**Finding the biaxial strain in the (0001) plane at which Ga4InSb4As (R3m) has the desired density**

Runs with PBEsol in VASP were used to locate the biaxial strain in the (0001) plane at which the density of Ga4InSb4As (R3m) equals 5.629 g/cm³ to within 0.020 g/cm³. Calculations can only be done at -2, -1, 0, +1 and +2 %.

Starting at 0 %, the result is 5.554 g/cm³. So far the value is too low. The next setting follows from the fact that stretching a crystal usually lowers its density, which points to -2 %. Its result is 5.717 g/cm³.

A linear estimate from the last two points puts the target near -0.9 %. The closest setting that can be run is -1 %, and it gives 5.635 g/cm³. This is close enough to 5.629 g/cm³, and the search ends after three runs.